Which of 15 crystals that contain niobium has a maximum zone-centre phonon frequency without LO shift of 154 cm⁻¹, within 30 cm⁻¹? To find out, the maximum zone-centre phonon frequency without LO shift was calculated for one candidate after another with PET-OMAD-S in UPET 0.3.1. The table below gives the mean atomic mass of every candidate, which was known beforehand.

| candidate | mean atomic mass (u) |
|---|---|
| Nb5Sn3 (I4/mcm) | 102.58 |
| NbGa3 (I4/mmm) | 75.52 |
| NbH2 (fluorite) | 31.64 |
| NbAs (I4_1md) | 83.91 |
| Ti3Nb2N5 (R-3m) | 39.94 |
| NbWO4 (Cmmm) | 56.79 |
| ZrTaNbN3 (Imm2) | 67.85 |
| Hf5Nb (Pmm2) | 164.23 |
| Nb2AsC (P6_3/mmc) | 68.19 |
| Zr4NbN5 (R-3m) | 52.78 |
| Nb2SiN (P4/mmm) | 56.98 |
| ZrNbSi2 (Pmmm) | 60.08 |
| TaNbV2O10 (P4) | 38.27 |
| NbRh3 (Cu3Au type) | 100.41 |
| NbSi (Cmcm) | 60.50 |

Earlier results for crystals that contain niobium show that those with a higher mean atomic mass mostly have a lower maximum zone-centre phonon frequency without LO shift, and this was used to guide the choice of candidates.

I began with NbGa3, which gives 236 cm⁻¹.

The value is above the target, so the next candidate has a higher mean atomic mass. This is NbAs (83.91 u), which gives 271 cm⁻¹.

The result for NbAs moved away from the target, against the rule of thumb, so the mean atomic mass is clearly not all that matters. The search continues below. Since the result is too high, I moved to NbRh3, whose mean atomic mass is higher at 100.41 u, and this gives 214 cm⁻¹.

The last two results give a linear estimate of about 117.78 u for the mean atomic mass. Among those left, Nb5Sn3 comes nearest at 102.58 u, and its result is 285 cm⁻¹.

Nb5Sn3 gives a result further from the target, which goes against the rule of thumb and shows that the mean atomic mass is not all that counts. The search continues below. Since the result is too high, I moved to Hf5Nb, whose mean atomic mass is higher at 164.23 u, and this gives 145 cm⁻¹.

This is within the tolerance, so this crystal is the one that was being looked for.